For MgSnPb4S6 (P2/m), the share of S replaced by Se is adjusted until the lattice parameter c comes to 10.3776 Å, within 0.0200 Å. The lattice parameter c is calculated with PET-OMAD-S in UPET. Runs are available only at 0, 33.3, 66.7 and 100 %.

The search starts at 66.7 %. The result is 10.3353 Å.

The value falls short of the target. With only one run the direction is unclear. At 33.3 %, the second run gives 10.2192 Å.

The last change took the value further from the target. The next setting is 100 %. There the value is 10.4515 Å.

The settings 66.7 % and 100 % are neighbours. The target of 10.3776 Å lies between their results. Neither result is within the tolerance. The closer one is 66.7 %, with 10.3353 Å. A straight line between the two results reaches the target at about 79 %.